Finding the pressure that gives NbAlRu2 (Heusler) the wanted lattice parameter a

Goal: find the pressure at which NbAlRu2 (Heusler) has a lattice parameter a of 6.187 Å, give or take 0.002 Å. Method: RPBE in GPAW 26.7.0. Calculations were possible at 0, 1.5, 3 and 4.5 GPa, and at no other settings.

Run 1 at 0 GPa comes out at 6.213 Å.

Pressure usually shortens the lattice parameters. Given that the value is too high, 1.5 GPa is the sensible next setting, and it gives 6.199 Å.

A straight line through the last two runs reaches the target at about 2.8 GPa. The nearest available setting is 3 GPa, which gives 6.186 Å.

This one is inside the tolerance, and the search ends with three runs.